A search is made among 15 crystals that contain gallium for a band gap of 2.24 eV, within 0.10 eV. One candidate at a time is calculated, with TM in VASP. The crystal structures had been relaxed with a different method, r2SCAN, before these calculations.

Known in advance for all candidates is the mean atomic mass, given in the following table.

```json
[
  {"candidate": "Ti3GaN2", "structure": "P6_3/mmc", "mean atomic mass (u)": 40},
  {"candidate": "Ga4In3P7", "structure": "R3m", "mean atomic mass (u)": 60},
  {"candidate": "ScHfGa4", "structure": "Pmmm", "mean atomic mass (u)": 84},
  {"candidate": "Ga2Se3", "structure": "Cc", "mean atomic mass (u)": 75},
  {"candidate": "AlGa7N8", "structure": "P3m1", "mean atomic mass (u)": 39},
  {"candidate": "ScHfGa4", "structure": "Pmma", "mean atomic mass (u)": 84},
  {"candidate": "ScGa2", "structure": "P6/mmm", "mean atomic mass (u)": 61},
  {"candidate": "Ga2O3", "structure": "C2/m", "mean atomic mass (u)": 37},
  {"candidate": "GaAl3N4", "structure": "P6_3mc", "mean atomic mass (u)": 26},
  {"candidate": "GaSiP", "structure": "R3m", "mean atomic mass (u)": 43},
  {"candidate": "ZnGa2In2CuO8", "structure": "Pm", "mean atomic mass (u)": 45},
  {"candidate": "HfGa2", "structure": "P6/mmm", "mean atomic mass (u)": 106},
  {"candidate": "ZnGaCuIr", "structure": "I-4m2", "mean atomic mass (u)": 98},
  {"candidate": "GaCuSe2", "structure": "I-42d", "mean atomic mass (u)": 73},
  {"candidate": "GaAlN2", "structure": "Pmc2_1", "mean atomic mass (u)": 31}
]
```

Previous results for crystals that contain gallium indicate that a higher mean atomic mass mostly comes with a smaller band gap. Candidates were chosen with this in mind.

ScHfGa4 (Pmmm) is calculated first. Its band gap comes out as 0.00 eV.

The value lies below the target. A lower mean atomic mass is therefore sought, and AlGa7N8, at 39 u, gives 2.19 eV.

The target of 2.24 eV is met by this crystal. The search is complete after two runs.